There are 14 crystals that contain aluminium to choose from, and the aim is an effective hole mass of 1.140 mₑ, within 0.040 mₑ. Each candidate's effective hole mass is computed separately at the PBE+D3 level in CP2K 2026.2.

Previous calculations provide the minimum direct gap for all of the candidates. These values are given below.

| candidate | structure | minimum direct gap (eV) |
|---|---|---|
| Al6GaN7 | R3m | 3.28 |
| AlIn2AsP2 | P3m1 | 0.49 |
| AlGaInP3 | P3m1 | 0.84 |
| GaAlSb2 | P-4m2 | 0.45 |
| Al6Sb5As | Cm | 0.86 |
| AlCl3 | C2/m | 5.12 |
| Al2SbAs | P3m1 | 0.31 |
| Al2AsP | R3m | 2.16 |
| Al3InP4 | P-43m | 1.81 |
| NaAlS2 | I4_1/amd | 2.42 |
| Al3Ga4As6P | I-4m2 | 0.92 |
| Al3Ga4SbAs6 | I-4m2 | 0.61 |
| Li2AlGaO4 | C2/m | 4.88 |
| Al2GaAs2P | Cm | 1.68 |

Which candidate to try is decided with reference to crystals that contain aluminium, for which earlier work shows that a larger minimum direct gap is mostly accompanied by a larger effective hole mass.

Starting with AlCl3, one obtains an effective hole mass of 1.589 mₑ. To lower the result, a candidate with a smaller minimum direct gap is needed, and Al6GaN7 (3.28 eV) is calculated next, giving 0.764 mₑ. As the result falls short of the target, the next candidate should have a larger minimum direct gap. Li2AlGaO4, with 4.88 eV, yields 1.148 mₑ. This is the crystal that was sought, and the search ends after three runs.